**Search over strain along [0001] under uniaxial stress for a target mean nearest-neighbour distance in TiTa3NbC5 (R3m)**

Calculations with PBEsol in VASP were run to find the strain along [0001] under uniaxial stress that brought the mean nearest-neighbour distance of TiTa3NbC5 (R3m) to 2.196 Å within 0.001 Å. The calculations could be set up at -3, -2, -1 and 0 % and at no other settings.

The first run, at 0 %, gave 2.202 Å.

It was known that stretching a crystal usually moves its atoms apart. As the current value was too high, the search moved to -2 %, which gave 2.195 Å. This was within the tolerance, and the search ended after two runs.